Target: a mean nearest-neighbour distance of 2.1114 Å ± 0.0020 Å for MgZnO2 (P4/mmm). Setting varied: biaxial strain in the (100) plane. Method: PET-OMat-S in UPET 0.3.1. Runs are available only at -2.25, -1.5, -0.75 and 0 %.

Run 1 at 0 %: 2.1449 Å.
Because stretching a crystal usually moves its atoms apart, a value that is too high calls for a move toward -1.5 %. That run gives 2.1127 Å.
This meets the target of 2.1114 Å within the allowed deviation. No further runs are needed.